This page tracks a search for the biaxial strain in the (100) plane that brings the density of Ni3PdSi4 (Pm) to 6.211 g/cm³ within 0.008 g/cm³, with each run done in VASP 6.6.1 at the PBE level. Only the settings 0, +0.75, +1.5 and +2.25 % are available for runs, so the search is limited to these.

Starting from +0.75 %, the result is 6.268 g/cm³. Our current value is too high. Physics points the way here: stretching a crystal usually lowers its density. Following that, we moved to +2.25 % and obtained 6.157 g/cm³. The linear estimate from the last two runs is about +1.52 %. The closest setting we can use is +1.5 %, which yields 6.212 g/cm³. This lies within the tolerance of the target, so the search ends here, after three runs.